Task: set the share of Lu replaced by Zr so that the shear modulus of LuB2 (P6/mmm) is 166.43 GPa, within 3.00 GPa. Method: PET-OMAD-S. Program: UPET. The choice of setting is limited to 0, 33.3, 66.7 and 100 %.

Run 1 is at 100 %. It gives 201.22 GPa. The value from the first run is too high. That run used an extreme setting, so only one direction is left. We take 66.7 % next. The result is 196.50 GPa. The value moved toward the target but did not reach it. So the run at 33.3 % goes further. It gives 164.72 GPa. The result is close enough to the target. No further run is needed. Interpolating between runs, the setting for exactly 166.43 GPa is about 35.1 %.